Which of 10 crystals that contain fluorine has a band gap of 4.246 eV, within 0.300 eV? Band gap is calculated one candidate at a time with PBEsol in Quantum ESPRESSO.

The table gives the formation energy of each candidate, taken from earlier calculations.

| candidate | formation energy (eV/atom) |
|---|---|
| NaPF6 (R-3) | −2.7759 |
| BaZnF4 (Cmc2_1) | −3.1086 |
| Pb2SbF (P4/mmm) | −0.7398 |
| MgCdF4 (Cmmm) | −2.8134 |
| LiFeF3 (P2_13) | −2.2521 |
| Mg4H7F (Amm2) | −0.6244 |
| Rb2NiF6 (Fm-3m) | −2.2449 |
| CsNaBeF4 (P6_3) | −3.0277 |
| K2ZnCl2F2 (I4/mmm) | −2.0546 |
| Ag2F (CdI2 type) | −0.6714 |

For crystals that contain fluorine, earlier results link a higher formation energy mostly to a smaller band gap, which guides the next choice. The first candidate, BaZnF4, gives 4.593 eV. To bring the result down, MgCdF4 was tried, having a higher formation energy of −2.8134 eV/atom. It gives 4.043 eV. That meets the target. The search ends with this crystal after two runs.